The question is at which strain along [001] under uniaxial stress the band gap of ScNbO4 (P2/c) reaches 5.17 eV, within 0.01 eV. I answered it with HSE06 calculations in the unnamed code. Keep in mind that I can only compute at -2, -1, 0, +1 and +2 %.

My first run was at 0 %, which gives 5.20 eV.

That is too high, and one run doesn't tell me which way to go, so I made a second run at +1 %. It gives 5.17 eV.

That meets the target within the tolerance, after two runs.